The question is which of 12 crystals that contain zinc has a bulk modulus of 143.3 GPa, to within 5.0 GPa. The bulk modulus is calculated for one candidate at a time with MACE 0.3.16 at the MACE-MPA-0 level. From earlier work, the formation energy is available for each of the candidates, and is collected in the following table.

| candidate | formation energy (eV/atom) |
|---|---|
| MgZn2CdSe4 (P3m1) | -0.818 |
| ZnHgTeSe (P3m1) | -0.341 |
| Hf4Zn3SnO12 (Im-3) | -2.726 |
| Mg6ZnCdO8 (C2/m) | -2.418 |
| Zn6Al3GaO12 (Cm) | -2.089 |
| Zn2SiGeSb4 (Pc) | 0.014 |
| ZnCdO2 (P3m1) | -1.314 |
| ZnCdSn2O4 (Pm) | -1.293 |
| ZnSn2PbO6 (R3) | -1.550 |
| Zr6ZnSb2 (P-62m) | -0.514 |
| MgZnSe2 (R3m) | -0.980 |
| Zn4Te2SeS (P3m1) | -0.578 |

The choice is guided by earlier results for crystals that contain zinc, in which the bulk modulus is mostly lower where the formation energy is higher. The first candidate is ZnCdO2, whose bulk modulus comes out at 105.8 GPa. To raise the result, a candidate with a lower formation energy is needed, and Zn6Al3GaO12 (-2.089 eV/atom) is calculated next, giving 162.7 GPa. Joining the last two results by a straight line suggests a formation energy near -1.825 eV/atom. Among those left, ZnSn2PbO6 (-1.550 eV/atom) is the nearest and gives 141.4 GPa. This is the crystal that was sought, and the search ends after three runs.